This search looks for the pressure at which the lattice parameter a of La2AlFeO6 (Fm-3m) comes to 7.6125 Å, to within 0.0040 Å. r2SCAN calculations, run in VASP 6.6.1. The available settings are 0, 2.5, 5 and 7.5 GPa, and no others can be run.

At 0 GPa the result is 7.7005 Å.
As pressure usually shortens the lattice parameters, a value that is too high calls for a step toward 5 GPa. That run gives 7.6403 Å.
Straight-line estimate: 7.3 GPa. Next run at 7.5 GPa, the nearest available, returns 7.6130 Å.
Close enough to the target of 7.6125 Å. Search finished.